**The minimum optical phonon frequency of crystals of space group Pm: a search for a target value**

Among 13 crystals of space group Pm, which one has a minimum optical phonon frequency of 36 cm⁻¹, within 4 cm⁻¹? To answer this, we calculate the minimum optical phonon frequency with PBEsol in VASP, one candidate after another. We begin with known results. Earlier calculations provide the volume per atom of each candidate, as listed below.

| candidate | volume per atom (Å³) |
|---|---|
| Cd3HgTe3S | 31.8 |
| ZnBe3O4 | 8.0 |
| Al2Ga2SbAs3 | 24.2 |
| NbZn2BiN4 | 13.1 |
| Pb4SeS3 | 26.5 |
| Al2Ga2Sb3P | 26.6 |
| ZrZnAl2N4 | 11.9 |
| Al4AsP3 | 21.0 |
| MgZn2CdS4 | 21.4 |
| ZnSnSe2 | 25.7 |
| SbAs3 | 23.3 |
| ZrNiPt2Si4 | 15.2 |
| Ge2TeS | 24.0 |

The choice is guided by a trend. For crystals of space group Pm, those with a larger volume per atom mostly show a lower minimum optical phonon frequency.

The search starts with NbZn2BiN4, which gives 72 cm⁻¹. This is too high. The next candidate should have a larger volume per atom. We take Al4AsP3, with a volume per atom of 21.0 Å³. It gives 80 cm⁻¹. Contrary to the guide, Al4AsP3 took us further from the target. Evidently the volume per atom does not decide everything. We go on. To bring the value down, we need a larger volume per atom. Al2Ga2Sb3P has 26.6 Å³ and gives 38 cm⁻¹. This crystal meets the requirement, and the search ends.